The goal is a lattice parameter a of 3.6422 Å for AlCuO2 (R-3m), with a tolerance of 0.0700 Å. We vary the share of Al replaced by La and calculate each case with SevenNet-l3i5 in SevenNet. The available settings are limited to 0, 33.3, 66.7 and 100 %. Other settings cannot be computed.

The first run, at 33.3 %, gives 3.1554 Å. The result is too low, but one point alone does not show the direction. A second run at 66.7 % gives 3.5167 Å. That step brought us closer but did not reach the target. We go on to 100 % and obtain 3.8625 Å. The settings 66.7 % and 100 % are neighbours, and the target of 3.6422 Å lies between their results. Neither result is within the tolerance, though. The closest is 66.7 %, with 3.5167 Å. A straight line between the two results reaches the target at about 79 %.